Our goal is to find, among 11 crystals that contain lead, a crystal with an elastic constant C11 of 33.9 GPa, to within 2.0 GPa. The elastic constant C11 is calculated with PET-OMat-S in UPET 0.3.1, one candidate at a time. Here is the formation energy for each candidate, known from earlier calculations:

| candidate | formation energy (eV/atom) |
|---|---|
| Si7PbC8 (P3m1) | 0.07 |
| Ge3Pb (P-4m2) | 0.18 |
| CdW6PbSe6 (P-6) | -0.17 |
| SiGe2Pb3 (P3m1) | 0.32 |
| Pb8Te3Se4S (P3m1) | -0.41 |
| Cu2PbAsP (P4mm) | 0.08 |
| ScPb3B3 (R3m) | 0.61 |
| GePb2C (P-4m2) | 0.96 |
| CdPb2Te2Se (I4/mmm) | -0.39 |
| SiGe2Pb (P-4m2) | 0.22 |
| Cs2CdPbBr5Cl (P4/mmm) | -1.44 |

Among crystals that contain lead, earlier results show that a higher formation energy mostly comes with a higher elastic constant C11. This guides which candidate we try next.

First up is Cu2PbAsP, with an elastic constant C11 of 70.0 GPa. The result exceeds the target. The next choice, CdW6PbSe6, has a lower formation energy of -0.17 eV/atom and gives 42.1 GPa. A straight line through the last two results puts the target at a formation energy of about -0.24 eV/atom. Of the crystals left, CdPb2Te2Se comes closest with -0.39 eV/atom, and it gives 51.4 GPa. That went the wrong way: CdPb2Te2Se took us away from the target. The formation energy is only a rough guide. As the value is too high, the search moved to a lower formation energy, choosing Pb8Te3Se4S (-0.41 eV/atom). The calculation gave 42.4 GPa. Too high. Cs2CdPbBr5Cl, whose formation energy is -1.44 eV/atom, is lower in formation energy and gives 34.5 GPa. We can stop here. Cs2CdPbBr5Cl comes out at 34.5 GPa, which is on target, after five runs.